**Setting the lattice parameter a of BeS (zinc blende) by way of the share of Be replaced by Cu**

The question is at what share of Be replaced by Cu the lattice parameter a of BeS (zinc blende) equals 4.958 Å, give or take 0.010 Å. Each run is an r2SCAN calculation in VASP. The available settings are 0, 25, 75 and 100 %, and no others.

At 75 %, the result is 5.091 Å. That is too high. One run alone does not tell which way to go, so the next is at 25 %. It gives 4.956 Å. That matches 4.958 Å within the tolerance, so no more runs are needed.